Among 11 crystals that contain sulfur, a crystal with a band gap of 3.168 eV ± 0.080 eV is sought. Candidates are calculated one by one with PBE+D3(BJ) in SIESTA.

Table: volume per atom of the candidates, from earlier calculations.

| candidate | structure | volume per atom (Å³) |
|---|---|---|
| SiS2 | I-42d | 20.80 |
| Mg6Te3Se2S | Cm | 29.19 |
| Mg2SeS | P3m1 | 24.53 |
| ZnIn2S4 | spinel | 21.63 |
| Ga8TeSe6S | Cm | 24.83 |
| CdS | zinc blende | 25.30 |
| AlGaInSe2S | Cm | 25.27 |
| Al4Te2SeS | P3m1 | 26.67 |
| Lu2SO2 | P-3m1 | 15.36 |
| SiS2 | P2_1/c | 21.65 |
| Zn7Se6S | Imm2 | 22.69 |

In earlier results for crystals that contain sulfur, volume per atom and band gap mostly move in opposite directions, with a larger volume per atom corresponding to a smaller band gap. Candidates are chosen accordingly. First, Mg6Te3Se2S is calculated, giving 1.985 eV. Too low. Moving to a smaller volume per atom, Mg2SeS (24.53 Å³) is calculated next and gives 2.868 eV. A straight line through the last two results puts the target at a volume per atom of about 22.95 Å³. Of the remaining candidates, Zn7Se6S comes nearest (22.69 Å³). It gives 1.466 eV. For Zn7Se6S the value departs from the target despite its volume per atom. Factors other than volume per atom play a role, and the search goes on. Since the result falls short of the target, the search turns to Lu2SO2, whose volume per atom is smaller, at 15.36 Å³. Its result is 3.141 eV. With a deviation from 3.168 eV inside the tolerance, this crystal is the one sought.